The search looks for the pressure that brings the density of ZrGePb2N4 (Cm) to 8.54 g/cm³ within 0.07 g/cm³, using PBEsol calculations in VASP 6.6.1. Each run must use one of the following settings: 0, 5, 10, 15 and 20 GPa.

Starting at 0 GPa, the result is 8.12 g/cm³. So far the value is too low. Given that pressure raises the density, 5 GPa is run next and produces 8.56 g/cm³.

This is within the tolerance, so the search ends. Interpolated setting for exactly 8.54 g/cm³: about 4.77 GPa.